Among 12 crystals that contain molybdenum, the task is to identify a crystal whose transverse speed of sound equals 2.37 km/s within 0.09 km/s. Each candidate in turn is calculated with PET-OMat-S in UPET.

For each candidate, the mean nearest-neighbour distance is already known from earlier calculations. These values are listed below.

\begin{tabular}{lr}
\hline
candidate & mean nearest-neighbour distance (Å) \\
\hline
TiMoN2 (Cc) & 2.1319 \\
Ti2CuMo (Heusler) & 2.6964 \\
WMoSi4 (Cmme) & 2.6059 \\
NiRu2Mo (P-6m2) & 2.6160 \\
Cr2WMoN2 (P4mm) & 2.0467 \\
ZrMo2CN2 (P3m1) & 2.1804 \\
ScMnCoMo (P4mm) & 2.5864 \\
TaPt2Mo5 (P-4m2) & 2.5827 \\
Ta3Nb4W2Mo (Amm2) & 2.7849 \\
TiCo2Mo (Heusler) & 2.5963 \\
Ta3MoC4 (Pm-3m) & 2.2258 \\
W5Mo3N8 (Cm) & 2.1803 \\
\hline
\end{tabular}

Earlier results for crystals that contain molybdenum indicate that a larger mean nearest-neighbour distance mostly goes together with a lower transverse speed of sound. The choice of candidates was based on this.

The first calculation is made for TiCo2Mo and gives 2.20 km/s. The value falls short of the target, and the search therefore moves to a smaller mean nearest-neighbour distance. For TaPt2Mo5, with a mean nearest-neighbour distance of 2.5827 Å, the result is 2.35 km/s. This value meets the target within the tolerance, so this crystal is the one being looked for.